The aim is to find, among 11 crystals that contain tin, one with an effective electron mass of 0.20 mₑ within 0.01 mₑ. Candidates are calculated one by one using PBE+D3(BJ) in SIESTA. These calculations start from structures that had already been relaxed with PBEsol. For reference, the table below lists the minimum direct gap of every candidate, taken from earlier calculations.

| candidate | structure | minimum direct gap (eV) |
|---|---|---|
| SiGeSnN4 | Pm | 1.8 |
| MgZnSn2O6 | R3 | 2.1 |
| SiGeSnN4 | P2_1/m | 1.9 |
| ZnSnO3 | C2/m | 0.8 |
| SiGe4SnN8 | Pm | 1.9 |
| Li8SnO6 | R-3 | 4.0 |
| Na4SnO4 | P-1 | 2.3 |
| Rb2CaSnIBr5 | Pmmm | 1.1 |
| Ge3SnO8 | Immm | 1.0 |
| Rb2SrSnIBr5 | Pmmm | 1.2 |
| MgCu2SnS4 | I-4 | 0.5 |

The choice of candidate is guided by earlier results for crystals that contain tin: in these, the minimum direct gap and effective electron mass mostly rise together, so a larger minimum direct gap points to a larger effective electron mass. For the first candidate, SiGeSnN4 (P2_1/m), the result is 0.29 mₑ. Since the value is too high, Rb2SrSnIBr5 is tried next because of its smaller minimum direct gap of 1.2 eV. Its result is 0.25 mₑ. As the value exceeds the target, a crystal with a smaller minimum direct gap is chosen next. This is Ge3SnO8, at 1.0 eV, and the result is 0.20 mₑ. The value is close enough to 0.20 mₑ, so this is the crystal required.